This entry records a search for the biaxial strain in the (001) plane at which Cs2TlBiBr6 (Fm-3m) has a minimum direct gap of 1.51 eV, to within 0.01 eV. All runs use PBE in GPAW 26.7.0. The accessible settings are limited to -2.25, -1.5, -0.75 and 0 %, and the answer is therefore confined to these values.

A first calculation was made at 0 %. It gave 1.70 eV.

Because the first run was made at the extreme setting and its result was too high, the search can proceed in one direction only. The run at -0.75 % followed and gave 1.61 eV.

The last two results, joined by a straight line, indicate roughly -1.58 %. At -1.5 %, the closest setting, the result was 1.51 eV.

The result agrees with the target of 1.51 eV within the tolerance, so no further runs are needed. The search took three runs.